I looked for the biaxial strain in the (001) plane that brings the in-plane stress of Sr3ZrTi2O9 (P4/mmm) to −12.1 GPa, within 1.0 GPa, using rigid-ion Morse in LAMMPS. Runs are limited to -3, -1.5, +1.5 and +3 %, and no other settings are available.

The first setting tried is +1.5 %, which gives 4.7 GPa.

The value so far is too high. Since more stretching needs more tensile stress, the next setting to try is −3 %, which gave −12.1 GPa.

Good enough, as it's inside the tolerance, and the search ends there.